Picking a crystal by its band gap from crystals of space group Cm

We search 10 crystals of space group Cm for one with a band gap of 3.31 eV, allowing 0.10 eV either way. Each candidate is calculated on its own, with PBE in CP2K 2026.2. Earlier calculations give us the formation energy of every candidate, listed here:

| candidate | formation energy (eV/atom) |
|---|---|
| Si11C | 0.1256 |
| Al2Ga2Sb3As | −0.2187 |
| YSc3AlN5 | −1.6811 |
| LuY3O6 | −3.5018 |
| Ge3TeSeS | −0.2159 |
| ScGaIn2N4 | −0.4709 |
| ZrSi2SnO8 | −2.5018 |
| Ba3SrBr4O2 | −2.4814 |
| Ta4WMoC2N4 | −0.9006 |
| Ta2RuCN2 | −0.4839 |

For crystals of space group Cm, a higher formation energy mostly goes with a smaller band gap, as earlier results show. That helps us decide which candidate to try. Our first candidate, ZrSi2SnO8, gives 3.57 eV. The value is above the target. We move to a higher formation energy and pick Ba3SrBr4O2, with −2.4814 eV/atom, which gives 3.30 eV. So this is the crystal we were looking for, and the search stops here after two runs.